We look for the pressure that gives CrF6 (R-3) a minimum direct gap of 5.917 eV, within 0.010 eV. Each run is an r2SCAN50 calculation in VASP 6.6.1. We did not relax the structures with the same method. The relaxation was done before, with r2SCAN+rVV10. The available settings are 0, 2, 4 and 6 GPa. No other values can be used.

First we calculate at 0 GPa. This gives 6.198 eV. The result of the first run, at an end setting, is too high. This leaves settings on one side only. So 2 GPa is the next choice. It gives 6.080 eV. We draw a straight line through the last two results. It meets the target at about 4.8 GPa. We run at 4 GPa, the closest setting we have, and get 5.984 eV. A straight line through the last two runs reaches the target at about 5.4 GPa. The nearest available setting is 6 GPa. It gives 5.913 eV. This is within the tolerance, so the search ends.